Search over pressure for a target density of AgCNO (P2_1/m)

The aim was to find the pressure at which the density of AgCNO (P2_1/m) reached 4.83 g/cm³, within 0.03 g/cm³. Each run was an r2SCAN+D3(BJ) calculation in VASP 6.6.1. Only 0, 1.5, 3 and 4.5 GPa were available as settings for the runs.

The first calculation was done at 0 GPa and gave 4.42 g/cm³. At this point the result was too low. It is known that pressure raises the density, so the search moved to 1.5 GPa. This gave 4.65 g/cm³. A linear estimate from the last two runs put the target at about 2.7 GPa, so the next run was at 3 GPa, the closest setting available. It gave 4.84 g/cm³. With 4.84 g/cm³ at 3 GPa, the target was met and the search stopped after three runs.

The following table records every run described above, in order of execution.

```
pressure (GPa)  density (g/cm³)
0                          4.42
1.5                        4.65
3                          4.84
```